This search looks for the biaxial strain in the (0001) plane that brings the in-plane stress of Te (P3_221) to 0.30 GPa, within 0.06 GPa, using rev-vdW-DF2 in VASP 6.6.1. The settings open to us are limited to -1.6, -0.8, +0.8 and +1.6 %.

First run at +1.6 % gives 0.51 GPa. More stretching needs more tensile stress. With the current value too high, that points to -0.8 %, which gives -0.30 GPa. A linear estimate from the last two runs points to about +0.98 %. The closest available setting, +0.8 %, gives 0.27 GPa. Target reached within the tolerance after three runs, so no further runs are needed.